This entry seeks the biaxial strain in the (001) plane at which Ge2SiN4 (I-42d) has a minimum direct gap of 2.708 eV. A deviation of 0.020 eV is accepted. The runs use PBEsol in GPAW. Each run must use one of the settings -3.6, -2.4, -1.2 and 0 %.

At −2.4 % the result is 2.852 eV. This is too high. One run does not show which way to go. A second run at −1.2 % gives 2.711 eV. This lies within the tolerance, and the search ends.